Among 9 crystals that contain carbon, the aim is to find a crystal with a net spin moment per atom of 0.652 μB, within 0.050 μB. The calculations use rSCAN in VASP 6.6.1 and treat one candidate at a time. Structural relaxation had been done earlier, with PBEsol.

Earlier calculations provide the density of states near the Fermi level for every candidate, as listed in the table.

```
candidate  structure  DOS within 0.2 eV of the Fermi level (states/eV per atom)
TiSiSnC         Pmm2                                                        0.4
Mn6AlSnC2     P4/mmm                                                        0.7
TaCrC2          R-3m                                                        0.4
Mn6SiSnC2     P4/mmm                                                        1.0
Mn6InSnC2     P4/mmm                                                        0.7
Ca3TiAs2C      P-6m2                                                        0.5
Mn6GaSnC2     P4/mmm                                                        0.7
HfCrCN           R3m                                                        0.3
VSiSnC          P3m1                                                        0.3
```

Earlier results for crystals that contain carbon show that those with a higher density of states near the Fermi level mostly have a larger net spin moment per atom. This guides the choice of the next candidate. The search starts with Mn6SiSnC2, which gives a net spin moment per atom of 1.390 μB. This is above the target, and Mn6AlSnC2 is chosen next for its lower density of states near the Fermi level of 0.7 states/eV per atom. It yields 1.576 μB. With Mn6AlSnC2, the result moved in the wrong direction, so the density of states near the Fermi level does not fully determine the outcome. The search continues from here. With the value too high, a candidate with a lower density of states near the Fermi level follows. HfCrCN, whose density of states near the Fermi level is 0.3 states/eV per atom, gives 0.663 μB. The search ends here, as this crystal is the one that was looked for.